The longitudinal speed of sound of crystals that contain lead and the search for a prescribed value

One of 13 crystals that contain lead with a longitudinal speed of sound of 3.208 km/s, within a tolerance of 0.050 km/s, is sought. The candidates are calculated in turn with PET-MAD-S 1.6, using UPET.

The following table gives the mean atomic mass of the candidates, which is available before any calculation is made.

```json
[
  {"candidate": "CsPbI3 (Cmcm)", "mean atomic mass (u)": 144.2},
  {"candidate": "Sr2Pb2Bi3Cl3 (Cm)", "mean atomic mass (u)": 132.3},
  {"candidate": "Cs2CdPbI6 (Fm-3m)", "mean atomic mass (u)": 134.7},
  {"candidate": "Y3PbC (Pm-3m)", "mean atomic mass (u)": 97.2},
  {"candidate": "CsPbI3 (P4/mbm)", "mean atomic mass (u)": 144.2},
  {"candidate": "Sr2Ag2PbAs (P-6m2)", "mean atomic mass (u)": 112.2},
  {"candidate": "CdPbAsP (P-4)", "mean atomic mass (u)": 106.4},
  {"candidate": "SnPb5TeSe5 (P3m1)", "mean atomic mass (u)": 139.8},
  {"candidate": "SnPb3Se4 (Pm-3m)", "mean atomic mass (u)": 132.0},
  {"candidate": "Pb2SeS (Imma)", "mean atomic mass (u)": 131.4},
  {"candidate": "MgPb3Te2Se2 (R3m)", "mean atomic mass (u)": 132.4},
  {"candidate": "Mg2Pb (CdI2 type)", "mean atomic mass (u)": 85.3},
  {"candidate": "SiSn2Pb5 (P3m1)", "mean atomic mass (u)": 162.7}
]
```

For crystals that contain lead, a higher mean atomic mass has mostly been found to go with a lower longitudinal speed of sound in earlier results, and the choice of the next candidate is guided accordingly.

For the first candidate, SiSn2Pb5, the calculation gives 2.744 km/s. A crystal with a lower mean atomic mass is needed because the last value is too low. The choice falls on CsPbI3 (Cmcm) (mean atomic mass 144.2 u), which gives 2.181 km/s. The result obtained for CsPbI3 (Cmcm) does not follow the expected trend and moves away from the target. Hence the mean atomic mass is not all that counts, and additional candidates are calculated. A crystal with a lower mean atomic mass is needed because the last value is too low. The choice falls on Sr2Ag2PbAs (mean atomic mass 112.2 u), which gives 3.347 km/s. Since the value exceeds the target, a candidate with a higher mean atomic mass is chosen, namely Pb2SeS (131.4 u). The calculation yields 3.305 km/s. This result is too high, so a crystal with a higher mean atomic mass is taken next: MgPb3Te2Se2, with a mean atomic mass of 132.4 u. It gives 3.108 km/s. Since the value falls short of the target, a candidate with a lower mean atomic mass is chosen, namely SnPb3Se4 (132.0 u). The calculation yields 3.221 km/s. The target of 3.208 km/s is met within the tolerance, and the search among the crystals ends here.